## Searching crystals of space group Pm for a given formation energy

Here we look for a crystal among 8 crystals of space group Pm with a formation energy of −3.257 eV/atom, within 0.070 eV/atom, calculating the formation energy with MACE-MPA-0 in MACE candidate by candidate.

The volume per atom of each candidate comes from earlier calculations and is collected in the following table.

| candidate | volume per atom (Å³) |
|---|---|
| Hf2TiSiO8 | 11.46 |
| ZnGa2In2CuO8 | 12.15 |
| Al2In2BiSbP2 | 28.02 |
| AlGaIn2O6 | 11.60 |
| Ni3Pd3Si2Ge | 13.21 |
| Pt3RuSi2Ge2 | 15.59 |
| YAl3N4 | 12.43 |
| Co2NiPdSi3Ge | 12.87 |

Earlier results for crystals of space group Pm show that those with a larger volume per atom mostly have a higher formation energy, which helps guide the choice.

1. The search starts with Ni3Pd3Si2Ge, which gives −0.540 eV/atom.
2. Since the result is above the target, a crystal with a smaller volume per atom comes next. Hf2TiSiO8, at 11.46 Å³, gives −3.235 eV/atom.

So this is the crystal in question, and the search stops after two runs.